# Picking a crystal with a given band gap from crystals that contain scandium

This search goes through 14 crystals that contain scandium to find one with a band gap of 1.3 eV, within 0.1 eV. The band gap is calculated for one candidate at a time, using PBEsol in FLEUR MaX-R8.1. The structures used here come from an earlier relaxation with r2SCAN.

Known mean atomic mass of the candidates:

```
candidate,mean atomic mass (u)
Sc2In2Sb3F3 (C2),74
Sc2GaCu (P4/mmm),56
Sc3Ga2InN6 (C2),39
Li2ScSbS4 (C2/m),39
ScIr (CsCl type),119
Sc3InN4 (P4/mmm),38
LuScO3 (R3m),54
Sc3InN4 (C2/m),38
YSc2In2N5 (R-3m),48
ScAuSi (P-6m2),90
Sc2In2As3F3 (C2),60
Ca2ScNbO6 (P4/mmm),31
ScGaN2 (R-3m),36
YScN2 (R-3m),40
```

For crystals that contain scandium, earlier results suggest that the mean atomic mass and the band gap tend to move in opposite directions: a higher mean atomic mass mostly means a smaller band gap. That guides which candidate to try. Starting with Sc3InN4 (P4/mmm), we get 0.3 eV. Too low, so the next candidate should have a lower mean atomic mass. We take Ca2ScNbO6 (31 u) and get 1.4 eV. The result falls inside the tolerance, so this crystal is the one we were after.